Which strain along [0001] under uniaxial stress gives Ga3AlAs4 (P3m1) a band gap of 0.51 eV, within 0.01 eV? To find out, we ran PBEsol calculations in GPAW 26.7.0 at several settings. The calculations are restricted to the following settings: 0, +1.2, +2.4 and +3.6 %.

At 0 %, the starting point, the result is 0.58 eV. With the first run at the extreme setting and its value too high, there is no room to move outward. The search proceeds with +2.4 % and obtains 0.41 eV. From a straight line through the latest two values, the target falls at roughly +1.0 %. Running the nearest setting, +1.2 %, gives 0.51 eV. Since this matches the target of 0.51 eV within the tolerance, no further runs are needed.

All runs discussed so far are summarized in the following table, listed in the sequence in which they were carried out.

| strain (%) | band gap (eV) |
|---|---|
| 0 | 0.58 |
| 2.4 | 0.41 |
| 1.2 | 0.51 |